Locating a given band gap among crystals of 5 elements

To identify which of 10 crystals of 5 elements had a band gap of 6.75 eV within 0.20 eV, the candidates were calculated individually with HSE06@PBE in GPAW. These calculations were performed on structures relaxed in advance with r2SCAN.

The table below gives the known mean atomic mass of each candidate.

```
candidate      structure  mean atomic mass (u)
PbBiSbS3O3            P1                    76
SnP2H5CI3           Amm2                    48
Zn3SiGe2C3S3        P31c                    42
Mg2GaAgSe2S2      Pmn2_1                    56
GaInH6N2F6            Cm                    21
Zn2CdSn3Se3S3       P31m                    78
KLaZrSnO6            I-4                    48
ZnBeCdHgS4            Cm                    64
Cs2GeSnBr2Cl4     I4/mmm                    76
Cs2CdPbBr5Cl        Pmmm                   102
```

For crystals of 5 elements, previous results indicated that the mean atomic mass and the band gap mostly moved in opposite directions, those with a higher mean atomic mass having a smaller band gap. This informed the selection. Starting with SnP2H5CI3, the calculation gave 1.64 eV. As the value fell short of the target, the next candidate was GaInH6N2F6, whose mean atomic mass was lower at 21 u. The result was 6.78 eV. The value agreed with the target of 6.75 eV, so this crystal was taken as the one sought.